Using VASP with LDA, a series of runs is made to locate the biaxial strain in the (0001) plane at which the minimum direct gap of AlB5N6 (R32) matches 3.534 eV to within 0.010 eV. Each structure had already been relaxed with PBE+D3(BJ), and these calculations were performed on the resulting geometries. It should be borne in mind that the workflow permits runs at -2, -1, 0, +1 and +2 % alone.

Starting at 0 % yields 3.670 eV.

Too high so far. A second run, needed to establish the direction, is made at -2 % and returns 3.805 eV.

On a linear estimate from the two most recent runs, the target lies near +2.0 %. A run at +2 %, the nearest available setting, gives 3.540 eV.

The result is within tolerance, which concludes the search.